From 11 indium-doped crystals, a crystal is to be identified whose change in volume per atom is 2.290 %, within 0.100 %. The change in volume per atom is obtained one candidate at a time from MACE-MPA-0 calculations in MACE.

The table below lists the distance to the site's neighbours of each candidate, as obtained in earlier calculations.

```
candidate  crystal structure                                                              defect  mean distance to neighbours (Å)
SrTiO3      cubic perovskite                                          In-doped, cell of 40 atoms                           2.8165
ZnAg6Si                 Pmm2                                          In-doped, cell of 32 atoms                           2.9669
SrCaTi2O6              I-42m                                          In-doped, cell of 40 atoms                           2.1236
NiO                rock salt                                          In-doped, cell of 32 atoms                           2.1749
AgSn2               fluorite                                          In-doped, cell of 24 atoms                           2.9531
Al                       hcp                                          In-doped, cell of 48 atoms                           2.9474
Pd5SnP                P4/mmm                                          In-doped, cell of 28 atoms                           2.8830
ZnSiN2                  P3m1                                          In-doped, cell of 36 atoms                           2.1076
Si2GeN4                   P1                                          In-doped, cell of 28 atoms                           2.0608
MgCdTe2                  R3m  In-doped, −2% biaxial strain in the (0001) plane, cell of 28 atoms                           2.8555
Ge3N4                  Fd-3m                                          In-doped, cell of 28 atoms                           2.1074
```

Among indium-doped crystals, the change in volume per atom has in earlier results mostly fallen as the distance to the site's neighbours rises, and the search is guided accordingly.

The first candidate is In-doped SrTiO3, whose change in volume per atom comes out as −0.079 %. Since the value is too low, a candidate with a smaller distance to the site's neighbours is chosen, namely In-doped Si2GeN4 (2.0608 Å). The calculation gives 2.821 %. The last two results, joined by a straight line, point to a distance to the site's neighbours of about 2.1992 Å. The nearest candidate left is In-doped NiO (2.1749 Å), which gives 2.311 %. The search is thus complete: this crystal meets the requirement within the tolerance.